In this part I wanted to find out at which share of Ga replaced by Al the density of Ga3InSbAs3 (Cm) reaches 5.0 g/cm³, within 0.1 g/cm³. To answer this I ran calculations with r2SCAN in the unnamed code. Runs were possible only at 0, 33.3, 66.7 and 100 %, so I had to choose from these values.

At 100 %, where I began, the value came out as 4.4 g/cm³. Since I had started at one end of the range and the result was too low, I could only move in one direction. I chose 33.3 % next, and it gave 5.1 g/cm³. The result is within the tolerance, which ended the search after two runs.